## Tuning the lattice parameter c of GeSnO4 (P321) by pressure

For GeSnO4 (P321) I look for the pressure that brings the lattice parameter c to 9.8491 Å within 0.0008 Å. The runs are PBEsol calculations done in VASP 6.6.1. Calculations can be done at 0, 0.5, 1 and 2 GPa and at no other settings.

A first calculation at 0 GPa yields 9.8567 Å. I next try 0.5 GPa, because the current value is too high and pressure usually shortens the lattice parameters. The run gives 9.8523 Å. A linear estimate from the last two runs puts the target near 0.86 GPa. I run at 1 GPa, the closest available setting, and get 9.8487 Å. The result falls inside the tolerance, and I stop the search at this point.